At which strain along [100] under uniaxial stress does the volume per atom of Nb2CN (P4/mmm) reach 11.02 Å³, within 0.01 Å³? We answered this with calculations using PBE in VASP. Calculations are available only at 0, +1.5, +3 and +4.5 %, so the answer is limited to these settings.

A first calculation at +3 % yields 11.17 Å³. It is known that stretching a crystal usually gives it more volume. As the value so far is too high, the search turned to 0 %, where the result was 11.02 Å³. The target, 11.02 Å³, is thus reached within the tolerance after two runs, and the search ends.